At which strain along [0001] under uniaxial stress does Ca2TeSe (R3m) attain a uniaxial stress of −0.32 GPa within 0.03 GPa? I address this question with PBEsol in VASP. The settings available to me were -1.5, -0.75, +0.75 and +1.5 %, and I have no results in between.

My first run, at +1.5 %, gives 0.36 GPa.

At this point my result was too high. It is known that more stretching needs more tensile stress, so the next setting I chose was −0.75 %, and it yielded −0.17 GPa.

The last two runs, joined by a straight line, put the target at roughly −1.39 %. At −1.5 %, the nearest available setting, I find −0.32 GPa.

This matches the target of −0.32 GPa within the tolerance, so I stopped the search after three runs.